For RuAs2 (Pnnm), find the pressure that gives an isotopically pure lattice thermal conductivity at 300 K of 42.44 W/(m K), within 0.40 W/(m K). Method PET-OMat-S+D3(BJ), program UPET. The settings are limited to 0, 2, 4 and 6 GPa.

Start at 0 GPa, giving 36.98 W/(m K). Value too low at the extreme setting of the first run. That leaves settings on one side only. Next: 4 GPa, giving 42.25 W/(m K). The target of 42.44 W/(m K) is met within tolerance, so the search stops here.